Screening tin vacancies in crystals that contain carbon for a target defect formation energy

Which of 12 tin vacancies in crystals that contain carbon has a defect formation energy of 1.18 eV, within 0.10 eV? The defect formation energy is calculated with PBEsol in GPAW 26.7.0 for one candidate at a time. Earlier calculations give the following values of maximum shift of a host atom for the candidates.

| candidate | crystal structure | defect | max. shift of a host atom (Å) |
|---|---|---|---|
| Si4Ge3Sn2C3 | P3m1 | Sn vacancy (4-fold site), cell of 35 atoms | 0.3 |
| Si4SnC5 | R3m | Sn vacancy, cell of 39 atoms | 0.2 |
| Si2Ge2SnC | P3m1 | Sn vacancy, cell of 23 atoms | 0.4 |
| SiSnC2 | P3m1 | Sn vacancy (site 3 of 3), cell of 35 atoms | 0.2 |
| Ge2Sn3C | P3m1 | Sn vacancy (next to 1 C), cell of 23 atoms | 0.7 |
| Si7Sn2C | Cm | Sn vacancy (site 2 of 2), cell of 29 atoms | 1.3 |
| Si5Sn2C | Cmm2 | Sn vacancy, cell of 31 atoms | 0.6 |
| Ge6SnC | P3m1 | Sn vacancy, cell of 31 atoms | 0.6 |
| Si2GeSnC2 | I-4m2 | Sn vacancy, cell of 29 atoms | 0.1 |
| Si5Ge4Sn3C4 | P3m1 | Sn vacancy (next to 3 C), cell of 47 atoms | 2.4 |
| SnGeSiC | P3m1 | Sn vacancy, cell of 35 atoms | 0.5 |
| Si4GeSn2C5 | P3m1 | Sn vacancy (site 2 of 2), cell of 35 atoms | 0.5 |

Guide for the choice: in earlier results on tin vacancies in crystals that contain carbon, those with a larger maximum shift of a host atom mostly had a lower defect formation energy.

The first candidate is the Sn vacancy in Si2GeSnC2, with a defect formation energy of 2.88 eV. A candidate with a larger maximum shift of a host atom should bring the value down. The next one is the Sn vacancy in Ge2Sn3C, whose maximum shift of a host atom is 0.7 Å, and it gives 1.78 eV. Too high. Next is the Sn vacancy in Si7Sn2C, with the larger maximum shift of a host atom of 1.3 Å, giving 1.14 eV. This crystal is the one sought. Search complete.